We have 11 crystals of space group Pm and want one with a maximum zone-centre phonon frequency without LO shift of 194 cm⁻¹, within 20 cm⁻¹. The maximum zone-centre phonon frequency without LO shift is calculated for one candidate at a time, with PET-OMat-S using UPET.

The following table lists the candidates together with their mean atomic mass, which is already known.

```
candidate      mean atomic mass (u)
Nb3Ru3Si2GeSn                  82.9
TaNi6Ir2Si3                    83.5
In4Sb2AsP                     101.1
In3BAs4                        81.9
Nb2FeCoS2                      60.8
Zn2Hg4Te3Se3                  129.4
Y4AlGaSb6                      98.6
Al4B4P3N5                      19.6
Nb3IrSi4                       72.9
Hf2SiSnO8                      52.6
CoNi4Pt3Si8                    69.0
```

Since earlier results for crystals of space group Pm show that a higher mean atomic mass mostly goes with a lower maximum zone-centre phonon frequency without LO shift, we can use the mean atomic mass to guide the choice.

For the first candidate, Y4AlGaSb6, the maximum zone-centre phonon frequency without LO shift is 302 cm⁻¹. Too high. In4Sb2AsP, with a higher mean atomic mass of 101.1 u, comes next. It yields 280 cm⁻¹. This is too high, so a crystal with a higher mean atomic mass comes next: Zn2Hg4Te3Se3, with 129.4 u. It gives 186 cm⁻¹. That is close enough to 194 cm⁻¹, and the search ends with this crystal.